# Finding the biaxial strain in the (0001) plane that gives LiScS2 (P3m1) a set band gap

The task: find the biaxial strain in the (0001) plane that gives LiScS2 (P3m1) a band gap of 0.96 eV, within 0.02 eV. We calculate with vdW-DF in SIESTA. Before these calculations we relax all structures with PBE+D3(BJ). We restrict the search to the settings we can compute, which are -1, 0, +1 and +2 %.

The search starts at -1 %, with a result of 0.49 eV.

With the first run placed at the extreme end of the range and its result too low, the search could only move in one direction. +1 % was therefore tried next, giving 0.81 eV.

Fit a straight line to the last two points. It predicts the target at about +1.9 %. At +2 %, the nearest setting, we obtain 0.97 eV.

This is close enough. We end the search here.

The table below gives the runs in the sequence they were made.

```json
[
  {"strain (%)": -1, "band gap (eV)": 0.49},
  {"strain (%)": 1, "band gap (eV)": 0.81},
  {"strain (%)": 2, "band gap (eV)": 0.97}
]
```